Target: a volume per atom of 16.141 Å³ for InNi2Sn (Heusler), within 0.020 Å³. The setting to vary is the biaxial strain in the (001) plane. All runs use PBE in CP2K 2026.2. The search is limited to -2, -1, 0, +1 and +2 %. Runs cannot be made at any other setting.

The first run is at 0 %. It gives 16.228 Å³. The value so far is too high. It is known that stretching a crystal usually gives it more volume. The next setting is therefore −2 %. It gives 16.034 Å³. A straight line through the last two runs reaches the target at about −0.9 %. The nearest available setting is −1 %. It gives 16.127 Å³. This lies within the tolerance. The search took three runs.